Of 14 crystals that contain oxygen, the one whose minimum direct gap equals 2.58 eV to within 0.08 eV is to be identified. Calculations are done singly, with PBEsol+U using SIESTA. All calculations start from geometries relaxed with LDA.

As a guide, the mean atomic mass of each candidate is tabulated below.

| candidate | mean atomic mass (u) |
|---|---|
| InPb2SbO6 (P4/mmm) | 74.70 |
| CaTiSeO2 (Pmm2) | 39.78 |
| TiO2 (C2/m) | 26.62 |
| Li2TaVO6 (R3) | 34.18 |
| SrTiSeO2 (Pmm2) | 49.29 |
| Zr2HfTiO8 (Pmm2) | 44.73 |
| TaSbO5 (Pm) | 54.67 |
| NbInPb2O6 (P4/mmm) | 71.81 |
| TaNbO5 (Pm) | 50.55 |
| Sr2HfTiO6 (I4/m) | 49.76 |
| Li2TaSbO6 (R3) | 41.26 |
| BaTiO3 (cubic perovskite) | 46.64 |
| Li2TaNbO6 (R3) | 38.37 |
| TaVO5 (Pm) | 44.56 |

Previous results for crystals that contain oxygen point to an opposing tendency, namely that a higher mean atomic mass mostly accompanies a smaller minimum direct gap. This informs the choice.

For InPb2SbO6, the first candidate, the calculation gave 1.46 eV.

The result falls short of the target. The next candidate is therefore TaSbO5, whose mean atomic mass is lower at 54.67 u. Its result was 1.86 eV.

The value lies below the target. The next calculation was for TaVO5, which has a lower mean atomic mass (44.56 u), and the result was 1.47 eV.

For TaVO5, the result moved in the wrong direction. This shows that the mean atomic mass is not all that matters. The search continues with the remaining candidates. As the value is too low, the search moved to a lower mean atomic mass, choosing TiO2 (26.62 u). The calculation gave 3.41 eV.

Drawing a straight line through the previous two results pointed to a mean atomic mass of about 34.30 u. Among those left, Li2TaVO6 (34.18 u) was closest. Its result was 2.62 eV.

This identifies the crystal in question, and no further candidates were examined.